### SiC (P3m1): control of the density by variation of the biaxial strain in the (0001) plane

The biaxial strain in the (0001) plane at which the density of SiC (P3m1) reaches 3.137 g/cm³, within 0.009 g/cm³, is determined from calculations with PBEsol in ABINIT. Only the settings -1.5, -0.75, 0, +0.75 and +1.5 % could be sampled in the runs.

At 0 %, a value of 3.227 g/cm³ is obtained. It is known that stretching a crystal usually lowers its density. With the value so far too high, +0.75 % was therefore calculated next, giving 3.184 g/cm³. A straight line through the last two results reaches the target at about +1.57 %. The nearest available setting, +1.5 %, gives 3.142 g/cm³. The result therefore agrees with the target of 3.137 g/cm³ within the tolerance, so no further runs were made. In total, three runs were required.

In the following table, every run described above is reported in the order of execution.

| strain (%) | density (g/cm³) |
|---|---|
| 0 | 3.227 |
| 0.75 | 3.184 |
| 1.5 | 3.142 |